### Finding the pressure at which Y2Sc3AlN6 (C2/m) reaches a target minimum direct gap

Calculations with HSE06+D3(BJ) in the unnamed code are used to find the pressure that brings the minimum direct gap of Y2Sc3AlN6 (C2/m) to 1.990 eV, within 0.010 eV. The crystal structures had been relaxed beforehand with PBE. Calculations can be done at 0, 5, 10 and 15 GPa and at no other setting.

The first value, obtained at 10 GPa, is 2.064 eV. The result exceeds the target, and a single run gives no direction. A second run at 15 GPa yields 1.997 eV. With this value the target of 1.990 eV is met, and no further run is needed.